Selection of crystals of space group P4/nmm by basal-plane product of resistivity and mean free path

The task is to identify which of 10 crystals of space group P4/nmm has a basal-plane product of resistivity and mean free path of 12.994 ×10⁻¹⁶ Ω m², within 0.400 ×10⁻¹⁶ Ω m². The basal-plane product of resistivity and mean free path is calculated for one candidate at a time with PBEsol in the unnamed plane-wave code. The candidates and their volume per atom, as obtained in earlier calculations, are listed in the table below.

```
candidate  volume per atom (Å³)
ScHfSn                    22.61
TiTaCu                    15.14
NiRuGe                    12.83
NaAlGa                    21.25
VPdSi                     14.07
TiWN                      11.71
VAu                       15.04
NiRu                      11.96
LaGaRu                    22.08
TaVSi                     15.21
```

For crystals of space group P4/nmm, earlier results indicate that the basal-plane product of resistivity and mean free path is mostly larger where the volume per atom is larger. This trend is used to select the next candidate.

The search begins with VAu. Its basal-plane product of resistivity and mean free path is calculated as 7.745 ×10⁻¹⁶ Ω m². The result lies below the target, so TaVSi is taken next because of its larger volume per atom of 15.21 Å³. It gives 11.121 ×10⁻¹⁶ Ω m². With the result too low, a candidate with a larger volume per atom is selected, namely NaAlGa at 21.25 Å³. It yields 12.824 ×10⁻¹⁶ Ω m². This crystal matches the target of 12.994 ×10⁻¹⁶ Ω m² within the tolerance. The search ends after three runs.